### Locating the biaxial strain in the (0001) plane at which Nb2WMoS8 (P3m1) attains a prescribed mean nearest-neighbour distance

This section follows a search for the biaxial strain in the (0001) plane that gives Nb2WMoS8 (P3m1) a mean nearest-neighbour distance of 2.4598 Å, within 0.0010 Å, the mean nearest-neighbour distance being calculated with r2SCAN+D3(BJ) in VASP. Runs are possible at no settings other than 0, +1, +2 and +3 %, so the question can be answered only to within the spacing of this set.

The search opens with a run at +2 %, which gives 2.4511 Å.

It is known that stretching a crystal usually moves its atoms apart. With the current value too low, this fixes the side on which the search must continue, and the run with +3 % returned 2.4597 Å.

That is close enough to 2.4598 Å, so no further run is needed.